Density of Pb2SeS (C2/m) as a function of biaxial strain in the (001) plane

The aim is the biaxial strain in the (001) plane at which Pb2SeS (C2/m) has a density of 7.487 g/cm³, within 0.010 g/cm³. Runs with PET-MAD-S 1.6 in UPET are used to find it. Runs are available only at 0, +1, +2 and +3 %.

The search starts at 0 %, which gives 7.757 g/cm³. So far the value was too high. The next setting, +1 %, lies on the side indicated by the fact that stretching a crystal usually lowers its density. Its result was 7.669 g/cm³. By a straight line through the two latest values, the target lies at about +3.1 %. At +3 %, the nearest setting, the result is 7.493 g/cm³. This lies within the tolerance of the target, so the search ends.